Finding the biaxial strain in the (10-10) plane that gives Ta2NbN3 (R32) the wanted strain normal to the plane

For Ta2NbN3 (R32), we look for the biaxial strain in the (10-10) plane at which the strain normal to the plane comes to 1.05 %, allowing 0.09 % either way. We use PBEsol in SIESTA for each calculation. We can only run the calculations at the following settings: -1.6, -0.8, +0.8 and +1.6 %. Values in between are not available.

For a start, we try +1.6 %, which gives -0.88 %. The current result is too low. We can use what we know, namely that a crystal that is stretched in a plane usually gets thinner across it, to pick -0.8 % as the next setting. It gives 0.46 %. Following a straight line through the last two runs, the target should be at about -1.86 %. So we try -1.6 %, the nearest available setting, and get 0.99 %. Good, that lies within the tolerance of the target value. The search ends here.